Among 13 point defects in crystals that contain aluminium, which one reaches a change in volume per atom of 0.83 %, to within 0.10 %? Candidates are calculated one by one with PW91 in SIESTA. For each candidate, the table below lists the distance to the site's neighbours from earlier calculations.

```
candidate  crystal structure                                                              defect  mean distance to neighbours (Å)
AlBP2                  P-4m2                                          Si-doped, cell of 32 atoms                             2.09
AlGaSbAs                 R3m  Se-doped, +2% biaxial strain in the (0001) plane, cell of 28 atoms                             2.68
LiAlH4                  Cmm2                   6.25% O, +0.75% biaxial strain in the (110) plane                             1.76
GaAlP2                Pmn2_1                   12.5% Cd, +1.5% biaxial strain in the (001) plane                             2.53
AlIr               CsCl type                                                            12.5% Ge                             2.63
Al2CuIr                 Pmmm                       25% Si, −3% biaxial strain in the (100) plane                             2.78
Li2AlAg                F-43m                                          Pb-doped, cell of 32 atoms                             2.88
Ti3Al2Ni3                 Pm                                                            16.7% Cu                             2.81
Al4Ni3                  R-3m                                                            8.33% Au                             2.71
LiAl                   Fd-3m                                                            3.12% Zn                             2.68
AlIn5Sb6                  Cm                                                              10% Cd                             2.83
AlGaO3                   R3c                                                            12.5% Si                             1.85
AlIn2As3                P3m1                                          Sn-doped, cell of 24 atoms                             2.76
```

For point defects in crystals that contain aluminium, earlier results suggest that a larger distance to the site's neighbours mostly goes with a larger change in volume per atom, and the choice of candidates follows this.

1. First candidate: Pb-doped Li2AlAg, with a change in volume per atom of 2.76 %.
2. Above target. The next choice is AlIr with 12.5% Ge, with a smaller distance to the site's neighbours of 2.63 Å, giving 1.26 %.
3. The last two results, on a straight line, call for a distance to the site's neighbours near 2.56 Å. GaAlP2 with 12.5% Cd comes closest with 2.53 Å and gives 0.84 %.

So this is the crystal that fits the target of 0.83 %. The search ends after three runs.